The ionisation energy of 12 films with (010) faces that contain germanium is calculated one by one with PBE (GPAW) until one reaches 4.466 eV within 0.050 eV.

Candidates with their band gap, as calculated before:

| candidate | crystal structure | film | band gap (eV) |
|---|---|---|---|
| CuAgGeSe3(010) | Cm | 4.1 Å | 0.9 |
| SiGe(010) | Imm2 | 17.8 Å, H-capped | 0.9 |
| Si7Ge(010) | Cmm2 | 14.2 Å, H-capped | 0.5 |
| GeSnO4(010) | Pmn2_1 | 9.3 Å | 1.5 |
| SiGe5(010) | Imm2 | 18.2 Å, H-capped | 0.5 |
| Ge5Te3SeS(010) | Cm | 4.1 Å | 0.9 |
| Ge2Sn2C(010) | Cm | 5.9 Å | 0.4 |
| Ge2SnTe2Se(010) | Cm | 8.5 Å | 0.8 |
| Si2Ge3Sn(010) | Imm2 | 18.4 Å, H-capped | 0.4 |
| Si3GeC4(010) | Cm | 5.7 Å | 0.5 |
| Ge2TeS(010) | Cm | 12.1 Å | 0.9 |
| CsGeBr2Cl(010) | Cm | 16.0 Å | 2.3 |

For films with (010) faces that contain germanium, earlier results give a trend: where the band gap is larger, the ionisation energy is mostly higher. The choice of candidates follows this.

Began with Si2Ge3Sn(010), which gives 4.195 eV. Below target, so larger band gap next: Si7Ge(010), band gap 0.5 eV, gives 4.440 eV. That meets the target of 4.466 eV, so this crystal is the one looked for. Stopped after two runs.